Searching among crystals of space group Cm for a target minimum direct gap

Here the question was which of 12 crystals of space group Cm reaches a minimum direct gap of 1.032 eV, to within 0.060 eV. The candidates were done one after another with r2SCAN+D3(BJ) in the unnamed plane-wave code.

The table below gives the mean atomic mass of each candidate, which was known in advance.

```
candidate,mean atomic mass (u)
Al4AsP3,34.47
GaInSbAs,95.31
Bi2Sb4Te9,136.89
Ga4AsP3,55.84
In4AsP3,78.39
Ga4Se3S,68.48
Mo3TeSeS4,69.18
In2SbBr,107.83
Sn2SeS3,68.76
Ga3In3TeSe5,89.67
AlGa2In3P6,58.06
Li3AlGa2Se3S3,43.36
```

Among crystals of space group Cm, a higher mean atomic mass has mostly gone with a smaller minimum direct gap in earlier results. I used that to guide the choice.

Starting with Al4AsP3, the calculated minimum direct gap is 2.052 eV. This is more than the target, which points toward a higher mean atomic mass. Ga3In3TeSe5, with 89.67 u, gives 1.001 eV. This crystal is the answer, since its result is within the tolerance of the target.